The aim was a uniaxial stress of 0.316 GPa for NaCl (rock salt), with a tolerance of 0.060 GPa, reached by varying the strain along [110] under uniaxial stress. All runs were done in CP2K 2026.2 at the PBE+D3(BJ) level. Runs were available for -1.6, -0.8, +0.8 and +1.6 %, and only for these.

The run at -0.8 % came first and yielded -0.300 GPa. The value so far was too low. Because more stretching needs more tensile stress, the next run used +1.6 %, which gave 0.576 GPa. Taking a straight line through the previous two runs, the target lay at about +0.89 %. +0.8 % was the nearest setting available and gave 0.291 GPa. The result lay within the tolerance of the target, so no further runs were made.